The volume per atom of Bi4TeSeO4 (C2/m) as a function of strain along [001] under uniaxial stress: search for the target value

The strain along [001] under uniaxial stress at which the volume per atom of Bi4TeSeO4 (C2/m) reaches 19.994 Å³ within 0.020 Å³ is sought. It is determined by PBE calculations with VASP. Calculations can be carried out only at -1.5, 0, +1.5 and +3 %.

Starting at −1.5 %, the result is 19.890 Å³. It is known that stretching a crystal usually gives it more volume. With the current value too low, 0 % was therefore chosen next, and 20.000 Å³ was obtained. With this, 19.994 Å³ is matched within the tolerance after two runs, and the search is closed. From interpolation between the runs, about −0.08 % would give exactly 19.994 Å³.